## Adjusting the ionisation energy of Si2GeSn (R3m) by thickness of a hydrogen-capped film with (11-20) faces

We want to find the thickness of a hydrogen-capped film with (11-20) faces at which the ionisation energy of Si2GeSn (R3m) comes to 4.457 eV, to within 0.030 eV, and use PBEsol calculations in VASP 6.6.1 for this purpose. Runs exist for 4.1, 6.1, 8.1 and 10.2 Å and for no other settings, so the question has to be answered on this grid.

A first calculation at 8.1 Å yields 4.559 eV. Too high, then. To learn which way to go, a second run is made at 6.1 Å, and it gives 4.726 eV.

The direction was wrong, and we switch to 10.2 Å, on the other side. There the value is 4.465 eV. With this value inside the tolerance, the search is complete after three runs.